The question is this. Which of 8 crystals of space group P-42m has a shear modulus of 87.47 GPa, within 3.00 GPa? The shear modulus is calculated for one candidate at a time, with PET-MAD-S 1.6 in UPET. For each candidate, the volume per atom has already been calculated. We collect these values here.

| candidate | volume per atom (Å³) |
|---|---|
| Al4Sb2AsP | 25.417 |
| In4Sb2AsP | 30.799 |
| In4As2PN | 23.972 |
| TaNbCu6Te8 | 26.463 |
| B4Sb2AsP | 15.178 |
| In4SbAsP2 | 28.527 |
| ScAlGa2N4 | 11.878 |
| Ga4Sb2AsP | 25.049 |

Earlier results suggest a rule that holds for crystals of space group P-42m. Where the volume per atom is larger, the shear modulus is mostly lower. We follow this rule in choosing candidates.

We begin with In4As2PN. The result is 28.88 GPa.

The result lies below the target. We therefore turn to a crystal with a smaller volume per atom: ScAlGa2N4, at 11.878 Å³. Its value is 85.61 GPa.

The search is complete after two runs. This is the crystal sought.